Goal for AgGaS2 (I-42d): find the thickness of a film with (110) faces at which its electron affinity reaches 3.714 eV, within 0.040 eV. We calculate this with PBEsol in GPAW. The available settings are limited to 4, 8, 12 and 16 Å, and the answer must be sought among these.

Starting point 8 Å, result 4.251 eV. Above target. A second run at 12 Å should show the direction. It gives 4.402 eV. Wrong way. A run at 4 Å, on the opposite side, gives 3.706 eV. This falls within the tolerance of the target, and the search ends after three runs.